Which of 10 crystals of space group I-4 has a band gap of 1.739 eV, within 0.200 eV? The band gap is calculated with HSE06 in VASP, one candidate at a time. The crystal structures had been relaxed with PBEsol before these calculations. Known values of the mean atomic mass for the candidates are listed here.

| candidate | mean atomic mass (u) |
|---|---|
| ZrHfSiGeO8 | 41.54 |
| BaW2PbO8 | 70.02 |
| MgSO4 | 20.06 |
| Li2GePbS4 | 52.74 |
| AlGa4As5 | 68.05 |
| ScHf2TaO8 | 59.24 |
| ZrZnCuAgSe4 | 80.49 |
| SrMo2PbO8 | 51.23 |
| ZnCdSn2As4 | 89.36 |
| ZnHgSnS4 | 73.27 |

The choice of candidate rests on a trend from earlier results for crystals of space group I-4. Those with a higher mean atomic mass mostly show a smaller band gap.

First comes ScHf2TaO8, whose band gap is 5.292 eV.

The value exceeds the target. A crystal with a higher mean atomic mass is next, ZnCdSn2As4 with 89.36 u, and it gives 0.516 eV.

A straight line through the last two points reaches the target at a mean atomic mass near 81.65 u. Closest among the rest is ZrZnCuAgSe4, with 80.49 u, giving 1.819 eV.

This is the crystal sought. It was found after three runs.